Finding the pressure that gives W3MoS8 (Imm2) the wanted volume per atom

We're searching for the pressure that gives W3MoS8 (Imm2) a volume per atom of 18.00 Å³, plus or minus 0.08 Å³, by running MACE-MPA-0+D3(BJ) in MACE at several settings. The set of possible runs is limited to 0, 2, 4 and 8 GPa.

Starting at 4 GPa, the result is 16.92 Å³. The value so far is too low. We know that pressure lowers the volume per atom, so the next setting should lie on the side that corrects this. That points to 2 GPa, which gives 17.33 Å³. A straight line through the last two results hits the target at roughly -1.3 GPa. The nearest setting to that is 0 GPa, which gives 17.95 Å³. That meets the target of 18.00 Å³ within the tolerance. The search took three runs in total.